## Tuning the band gap of WMoSe2S2 (Pm) by biaxial strain in the (001) plane

The biaxial strain in the (001) plane that brings the band gap of WMoSe2S2 (Pm) to 0.901 eV ± 0.020 eV is sought, using rev-vdW-DF2 in VASP. Calculations can be set up at -3, -1.5, 0, +1.5 and +3 % and at no other settings.

The search begins at +3 %, with a result of 0.544 eV. The opening run at the end of the available range fell short of the target. With one side excluded, 0 % is tried next. It gives 0.836 eV. The trend is correct but the target is not reached. At -1.5 %: 0.892 eV. The search ends at -1.5 %: 0.892 eV meets 0.901 eV, after three runs.